## Tuning the gap between filled and empty levels of ZnO (wurtzite) by share of Zn replaced by Mg

The aim is to find the share of Zn replaced by Mg that brings the gap between filled and empty levels of ZnO (wurtzite) to 0.86 eV, to within 0.02 eV. Calculations use PBE in the unnamed plane-wave code. Only the settings 0, 5.56, 12.5 and 25 % are available for runs.

At 25 %, the first result is 1.16 eV. Starting from an extreme setting left just one direction open once the first value proved too high. Next in line is 5.56 %, which yields 0.87 eV. Since this falls within the tolerance, no further run is needed.